### A wanted density among crystals of space group I4/mmm

Which of 12 crystals of space group I4/mmm has a density of 8.469 g/cm³, within 0.200 g/cm³? Candidates are calculated one by one with PBE in the unnamed plane-wave code.

Known in advance, the mean atomic mass of each candidate is listed below:

```
candidate,mean atomic mass (u)
Ba4Hf2TiNbO12,61.95
Tl2FePb2O6,88.64
Zr2N2O,45.29
Sr4Hf3O10,61.53
RbK2Mn2F7,33.88
TiAl2Rh,51.19
Ba3In2O6,67.06
KCr2As2,58.59
Sc3Al2N5,25.89
Co2Cu,60.47
Na4MnTe2Cl2,52.56
Ba4Zr2SnPbO12,62.48
```

Among crystals of space group I4/mmm, those with a higher mean atomic mass mostly have a higher density, according to earlier results. The choice follows that.

Starting with KCr2As2 gives 4.212 g/cm³. Too low. A crystal with a higher mean atomic mass comes next: Tl2FePb2O6, at 88.64 u. It gives 9.634 g/cm³. The last result is above the target, so the search moves to a lower mean atomic mass. Ba3In2O6, with 67.06 u, gives 6.238 g/cm³. The search ends without a match. Judging by the results so far and the rule behind the search, the wanted crystal should have a mean atomic mass between 67.06 u and 88.64 u. None of the untried candidates falls in that range. The closest result was that of Tl2FePb2O6, at 9.634 g/cm³.